### HfTa2SiC2 (P-3m1): setting the volume per atom by pressure

At what pressure does the volume per atom of HfTa2SiC2 (P-3m1) reach 13.198 Å³, within 0.030 Å³? Calculations with r2SCAN in VASP answer this. Each run must use one of the listed settings. These are 0, 2.5, 5 and 10 GPa.

We start at 0 GPa. The result is 13.485 Å³. Our value is too high. Because pressure lowers the volume per atom, the search moves toward 5 GPa. That run gives 13.195 Å³. At 5 GPa, the result of 13.195 Å³ meets the target. In total, two runs were made. Between the runs, an interpolation puts exactly 13.198 Å³ at about 4.95 GPa.